Aim: find the biaxial strain in the (10-10) plane at which Tl2Ni3S2 (R-3m) has a density of 9.151 g/cm³ (tolerance 0.030 g/cm³). Method: PET-OMAD-S, run in UPET. Possible settings for the runs: -3, -1.5, 0, +1.5 and +3 % only.

Began at 0 % and got 9.284 g/cm³. As the value is too high and stretching a crystal usually lowers its density, the search moves to +1.5 %. This gives 9.134 g/cm³. Inside the tolerance, so search finished. Total: two runs.